We calculate the volume per atom of Fe2Co2Ni (C2/m) with EAM in LAMMPS 22 Jul 2025 at several values of the pressure until it equals 10.92 Å³ within 0.03 Å³. Runs are possible only at 0, 2.5, 5 and 10 GPa.

The run at 10 GPa comes out at 10.62 Å³. The value is too low. Since pressure lowers the volume per atom, the next setting is 2.5 GPa, which gives 11.07 Å³. Drawing a straight line through the last two results gives roughly 5.0 GPa. The closest setting, 5 GPa, yields 10.91 Å³. This matches 10.92 Å³ within the tolerance. The search ends after three runs.